**Picking one of the crystals that contain selenium by its band gap**

The task is to find, among 12 crystals that contain selenium, a crystal with a band gap of 2.2 eV give or take 0.1 eV. We work through the candidates one by one, using G0W0@PBE in VASP 6.6.1. The atomic positions and cell shapes were relaxed in advance, using PBE+D3(BJ).

The table below lists the mean atomic mass of each candidate, which is already known.

```json
[
  {"candidate": "GaInSeS (P-3m1)", "mean atomic mass (u)": 73.9},
  {"candidate": "SnSeS (C2/m)", "mean atomic mass (u)": 76.6},
  {"candidate": "HfPtSe2S2 (P2/m)", "mean atomic mass (u)": 99.3},
  {"candidate": "WMo3Te2Se4S2 (Pm)", "mean atomic mass (u)": 92.2},
  {"candidate": "Al2SeS (P3m1)", "mean atomic mass (u)": 41.2},
  {"candidate": "RuSe2 (Pnnm)", "mean atomic mass (u)": 86.3},
  {"candidate": "W3MoTe2Se6 (Pmm2)", "mean atomic mass (u)": 114.7},
  {"candidate": "NbSe2Br2 (C2/m)", "mean atomic mass (u)": 82.1},
  {"candidate": "GeSnSe2S2 (P3m1)", "mean atomic mass (u)": 68.9},
  {"candidate": "BiSb3Te2Se4 (Pm)", "mean atomic mass (u)": 114.5},
  {"candidate": "Mo4TeSe7 (Pm)", "mean atomic mass (u)": 88.7},
  {"candidate": "ZnSe (wurtzite)", "mean atomic mass (u)": 72.2}
]
```

We can use what earlier results tell us about crystals that contain selenium. In these, the ones with a higher mean atomic mass mostly have a smaller band gap, and this steers the search.

The search opens with RuSe2, whose calculated band gap is 0.6 eV. Too low. The next candidate should have a lower mean atomic mass, so we pick Al2SeS, with 41.2 u, and get 2.2 eV. This is the crystal we were looking for.